## Mg2Si (antifluorite): biaxial strain in the (001) plane needed for a given phonon-limited hole mobility at 300 K in the strained plane

The biaxial strain in the (001) plane is sought at which the phonon-limited hole mobility at 300 K in the strained plane of Mg2Si (antifluorite) comes to 160 cm²/(V s), to within 5 cm²/(V s). Runs use PBEsol with Quantum ESPRESSO 7.5. For the mobility, the bands were fitted to HSE06 in VASP, and the electron–phonon couplings come from a GGA in Quantum ESPRESSO. The answer is limited to the computed settings, which are -2.4, -1.6, -0.8 and 0 %.

At -0.8 %, the starting point, the result is 182 cm²/(V s). The value lies above the target, and a probe at -1.6 % follows to find the direction. It returns 224 cm²/(V s).

Wrong direction: the next run is at 0 %, on the other side, giving 158 cm²/(V s). The result meets the target of 160 cm²/(V s) within the tolerance. The search is complete.